The question: at which strain along [001] under uniaxial stress does the transverse strain of HfTi2V3N6 (C2/m) reach −0.17 %, within 0.04 %? Calculations with r2SCAN in VASP 6.6.1 answer it. Only the settings -2, -1, +1 and +2 % are open to us.

First run: at −1 %, the result is 0.20 %. So far the value is too high. We know that a crystal that is stretched in one direction usually shrinks across it. The search therefore moves to +1 %. The result is −0.18 %. The target was −0.17 %. This result lies within the tolerance, so we stop after two runs.